Target band gap among crystals that contain silicon

The question here is which of 10 crystals that contain silicon has a band gap of 0.91 eV, to within 0.20 eV. We calculate the band gap for one candidate at a time with PBEsol in GPAW 26.7.0. Structures were not relaxed in these runs but taken from a prior relaxation with HSE06. For every candidate, the mean atomic mass is known in advance and is listed below.

| candidate | structure | mean atomic mass (u) |
|---|---|---|
| CdCuAgSiTe4 | I-4 | 102.8 |
| SiS2 | I-42d | 30.7 |
| CdCu2SiS4 | Pmn2_1 | 49.5 |
| SiO2 | I-42d | 20.0 |
| SnSiO4 | F-43m | 35.1 |
| Cu2HgSiTeSeS2 | Cm | 78.3 |
| SiC | P6_3mc | 20.0 |
| ZrSiO4 | F-43m | 30.6 |
| MnCu2SiS4 | Pmn2_1 | 42.3 |
| ZnCu2SiS4 | Pmn2_1 | 43.6 |

Among crystals that contain silicon, a higher mean atomic mass has mostly gone with a smaller band gap in earlier results. We use this to choose the next candidate.

A first calculation, for ZnCu2SiS4, yields a band gap of 1.20 eV.

Too high, then, so we look for a higher mean atomic mass and pick CdCu2SiS4 (49.5 u). The result is 0.88 eV.

That matches the target of 0.91 eV, and the search stops after two runs.